### Finding the pressure that gives K2PbClF6 (Fm-3m) the density we want

The question was at which pressure the density of K2PbClF6 (Fm-3m) reaches 3.488 g/cm³, within 0.010 g/cm³. I answered it with rev-vdW-DF2 calculations in CP2K 2026.2. Runs are possible at 0, 0.5, 1 and 2 GPa and at no setting in between.

First I tried 0 GPa and got 3.344 g/cm³. With the current value too low, and given that pressure raises the density, the sensible next step was 0.5 GPa. It produced 3.416 g/cm³.

A linear estimate from the last two runs gives about 1.00 GPa. Running at 1 GPa, the nearest setting available, gave 3.491 g/cm³. That was close enough, so the search ended after three runs.